Search among crystals of space group I-4 for a target c-axis lattice thermal conductivity at 300 K

Among 11 crystals of space group I-4, one with a c-axis lattice thermal conductivity at 300 K of 11 W/(m K) (tolerance 2 W/(m K)) is sought. Candidates are calculated one by one using PET-OMAD-S in UPET 0.3.1.

Values of mean atomic mass, available for all candidates, are given in the following table.

```
candidate   mean atomic mass (u)
Al2GaInN4                     37
BAsO4                         25
ZnCu2GeS4                     49
ZnCu2GeTe4                    97
BNO4                          15
GaInB2N4                      33
BPSe4                         60
ZnCu2PbS4                     66
Si9C                          26
ZnAg2GeTe4                   108
ZnCu2SiS4                     44
```

For crystals of space group I-4, earlier results link a higher mean atomic mass to a mostly lower c-axis lattice thermal conductivity at 300 K. The next candidate is chosen on that basis.

First candidate: BNO4. Calculated c-axis lattice thermal conductivity at 300 K: 75 W/(m K).

The result is too high. ZnCu2GeTe4, with a higher mean atomic mass (97 u), follows and gives 8 W/(m K).

This is too low, so a crystal with a lower mean atomic mass is next: ZnCu2PbS4, with 66 u. It gives 5 W/(m K).

Against the rule of thumb, the result for ZnCu2PbS4 increased the distance to the target. Mean atomic mass does not account for everything, so further candidates are calculated. Since the result is below target, ZnCu2GeS4 is chosen for its lower mean atomic mass of 49 u. It gives 10 W/(m K).

This is the crystal that was looked for, and the search ends.